We search for the share of Zn replaced by Mg that brings the band gap of ZnSe (zinc blende) to 1.357 eV, with a tolerance of 0.070 eV. Each run uses PW91 in FLEUR. The crystal structures were relaxed with PBE before these calculations. The calculations can be set up for the following settings and no others: 0, 25, 50, 75 and 100 %.

We start at 0 % and obtain 1.108 eV. The first result, taken at an end of the range, was too low. This leaves only one direction open. Running with 25 % gives 1.392 eV. The result lies within the tolerance, and the target of 1.357 eV is met after two runs.